Finding the pressure at which Ni3Pt (Cu3Au type) has the desired Drude plasma energy

For Ni3Pt (Cu3Au type), the pressure is sought at which the Drude plasma energy equals 6.49 eV to within 0.01 eV. The calculations use PBE in VASP 6.6.1. Only the settings 0, 2, 4 and 6 GPa are available for runs.

Starting at 0 GPa, the result is 6.41 eV.

The first value, obtained at the extreme setting, falls short of the target. Only one side is left open, and the next run, with 2 GPa, gives 6.44 eV.

Drawing a straight line through the last two results places the target at about 5.3 GPa. The run is made at 6 GPa, the nearest setting, and gives 6.53 eV.

From a straight line through the last two points, about 4.2 GPa is expected to meet the target. The nearest setting is 4 GPa, and it gives 6.49 eV.

This agrees with the target of 6.49 eV within the tolerance. The search stops.